## Strain along [11-20] under uniaxial stress that gives Zr5Al2C3 (R-3m) the wanted uniaxial stress

The goal is a uniaxial stress of -3.28 GPa for Zr5Al2C3 (R-3m), within 0.70 GPa. The setting varied is the strain along [11-20] under uniaxial stress. Calculations use PET-OMAD-S in UPET. Calculations are restricted to the settings -3, -1.5, +1.5 and +3 %.

Run one uses +3 %. It yields 6.49 GPa. The value so far is too high. Since more stretching needs more tensile stress, the next setting is taken from the side this points to. That setting is -1.5 %. It gives -3.37 GPa.

The result is close enough to the target. The search finishes after two runs. From the runs, the setting for exactly -3.28 GPa is estimated at about -1.46 % by interpolation.